Adjustment of strain along [100] under uniaxial stress to set the density of LiMoP2O8 (P2_1/c)

Target: density of LiMoP2O8 (P2_1/c) equal to 3.30 g/cm³ ± 0.01 g/cm³, varying the strain along [100] under uniaxial stress. Method: PBE, run in VASP. Calculations are available only at the following settings: -4.5, -3, -1.5 and 0 %.

A first calculation at -1.5 % returns 3.27 g/cm³.

The current result is too low, and stretching a crystal usually lowers its density. The search therefore moves to -3 %. Result: 3.30 g/cm³. The result lies within the tolerance, so the search ends here.